Target transverse speed of sound among crystals that contain gallium

Goal: a transverse speed of sound of 2.1 km/s ± 0.1 km/s among 13 crystals that contain gallium. Candidates are calculated one by one (MACE-MPA-0, MACE 0.3.16).

Candidates with their known mean atomic mass:

<table>
<tr><th>candidate</th><th>structure</th><th>mean atomic mass (u)</th></tr>
<tr><td>YGa3</td><td>Cu3Au type</td><td>74.52</td></tr>
<tr><td>Al2GaIn2As2P3</td><td>Pm</td><td>59.61</td></tr>
<tr><td>Al3Ga4BiAs6</td><td>I-4m2</td><td>72.74</td></tr>
<tr><td>GaIn2B2Sb5</td><td>Imm2</td><td>92.98</td></tr>
<tr><td>GaTlSeO</td><td>Pmm2</td><td>92.27</td></tr>
<tr><td>ScGa5N6</td><td>R3</td><td>39.80</td></tr>
<tr><td>Ga4In4Sb3As5</td><td>P3m1</td><td>92.38</td></tr>
<tr><td>Sc2AlGa3P6</td><td>P31m</td><td>42.66</td></tr>
<tr><td>GaFe6Ge2</td><td>P-62m</td><td>61.12</td></tr>
<tr><td>TaGaC2</td><td>R3m</td><td>68.67</td></tr>
<tr><td>GaCo4Ni3</td><td>P4/mmm</td><td>60.19</td></tr>
<tr><td>LuScGa2O6</td><td>P-3m1</td><td>45.54</td></tr>
<tr><td>GaIn2SbAs2</td><td>P-3m1</td><td>95.16</td></tr>
</table>

In earlier results for crystals that contain gallium, mean atomic masses and transverse speeds of sound mostly move in opposite directions, a higher mean atomic mass going with a lower transverse speed of sound. This guides the choice.

Start with Sc2AlGa3P6: 2.8 km/s. The result is too high. GaFe6Ge2, with the higher mean atomic mass of 61.12 u, follows and gives 2.1 km/s. The result meets 2.1 km/s within the tolerance, and this crystal is the one looked for.